The aim was a strain normal to the plane of 0.587 % for GaN (wurtzite), with a tolerance of 0.100 %, reached by varying the biaxial strain in the (10-10) plane. All runs were done in UPET 0.3.1 at the PET-OMat-S level. Runs were available for -2, -1, +1 and +2 %, and only for these.

The first run, at +2 %, gave -0.993 %.

It is known that a crystal that is stretched in a plane usually gets thinner across it. With the value too low, +1 % was chosen next and gave -0.495 %.

Taking a straight line through the previous two runs, the target lay at about -1.2 %. -1 % was the nearest setting available and gave 0.534 %.

With this the target of 0.587 % was met within the tolerance, and the search stopped.